Adjustment of strain along [001] under uniaxial stress to reach the required volume per atom of Zr3HfO8 (P-4m2)

Calculations with PBE in VASP were run to find the strain along [001] under uniaxial stress that brought the volume per atom of Zr3HfO8 (P-4m2) to 11.277 Å³ within 0.010 Å³. Runs were possible only at -3, -2, -1 and 0 %.

The starting point was 0 %. The result was 11.466 Å³.

Because stretching a crystal usually gives it more volume, and because the value so far was too high, the search continued with -2 %. This run gave 11.284 Å³.

The result met the target of 11.277 Å³ within the tolerance, so no further runs were made.